For Ti (fcc), the share of Ti replaced by Ni is varied until the lattice parameter a lies within 0.0300 Å of 4.0402 Å. The lattice parameter a at each setting is calculated with PBE in VASP. Runs are available only at 0, 25, 75 and 100 %.

At 75 %, the starting point, the result is 3.6086 Å. Too low, but one run gives no direction. A second run at 0 % yields 4.1052 Å. Between 0 % and 75 % lies the target, so 25 % is run and gives 3.9351 Å. No setting meets the target. The neighbours 0 % and 25 % bracket 4.0402 Å without either falling within the tolerance. 0 % comes closest, at 4.1052 Å, and linear interpolation places the target near 10 %.